Calculations with SevenNet-l3i5 in SevenNet, done one candidate at a time, were used to find which of 11 crystals of space group I4mm that contain oxygen has an elastic constant C44 of 29 GPa, within 2 GPa. Known formation energies from earlier calculations, per candidate:

| candidate | formation energy (eV/atom) |
|---|---|
| Sr3HfSnO7 | -2.788 |
| KLaIrO4 | -1.842 |
| SnPbTeO2 | -0.919 |
| LaTiAgO4 | -2.541 |
| LaAlPbO4 | -2.562 |
| CaLaAlO4 | -3.192 |
| CsLaIrO4 | -1.689 |
| NaLaTiO4 | -2.959 |
| Sr3ZrRuO7 | -2.515 |
| Sr3NbAlO7 | -2.865 |
| BaSrIrO4 | -1.887 |

Previous results for crystals of space group I4mm that contain oxygen say that a higher formation energy mostly means a lower elastic constant C44, at least within this group. The search relies on that.

The first run, for NaLaTiO4, gives 56 GPa.

Too high, so next a crystal with a higher formation energy: LaTiAgO4 (-2.541 eV/atom), which gives 25 GPa.

A linear estimate through the last two runs gives about -2.595 eV/atom in formation energy. The closest candidate not yet run is LaAlPbO4, at -2.562 eV/atom. It gives 30 GPa.

The answer is LaAlPbO4, with 30 GPa against a target of 29 GPa, after three runs.